The target is a band gap of 1.32 eV, within 0.10 eV. There are 10 crystals of space group P3m1 to choose from. Candidates are calculated one by one, using G0W0@PBE in VASP 6.6.1. These calculations used fixed structures. They had been relaxed earlier with PBE. The table lists the mean atomic mass of each candidate. These values are already known.

| candidate | mean atomic mass (u) |
|---|---|
| AlInAsP | 62 |
| ZrHfSiO6 | 44 |
| SiGePb2C4 | 70 |
| LiAgF2 | 38 |
| ZnCd2Te2Se | 104 |
| ScB5N6 | 15 |
| Na2CuBr2Cl | 51 |
| AlBAsN | 32 |
| LiGaO2 | 27 |
| CdPbTeSe | 132 |

Earlier results for crystals of space group P3m1 show a trend. Those with a higher mean atomic mass mostly have a smaller band gap. This guides the choice. Start with SiGePb2C4. The calculation gives 0.79 eV. The result is below the target. A crystal with a lower mean atomic mass is needed. Na2CuBr2Cl has a mean atomic mass of 51 u, and it gives 2.89 eV. The last two results define a straight line. That line meets the target at a mean atomic mass near 65 u. So AlInAsP is next, at 62 u. It yields 1.34 eV. The value lies within the tolerance. The crystal we wanted has been found.